For V2C (CdI2 type), the thickness of a film with (10-10) faces is varied until the mean nearest-neighbour distance reaches 1.966 Å within 0.001 Å, with each run calculated by PBEsol in GPAW 26.7.0. The choice is limited to 5, 7.5, 9.9 and 12.4 Å, because runs were possible only at these settings.

The search begins at 7.5 Å, and the result there is 1.980 Å. This is too high, and one run does not show which way to go, so a second run is made at 12.4 Å. It gives 1.992 Å. The last step went the wrong way, so the next run is at 5 Å, on the other side. It gives 1.966 Å. This result, 1.966 Å at 5 Å, lies close enough to 1.966 Å, and the search stops here.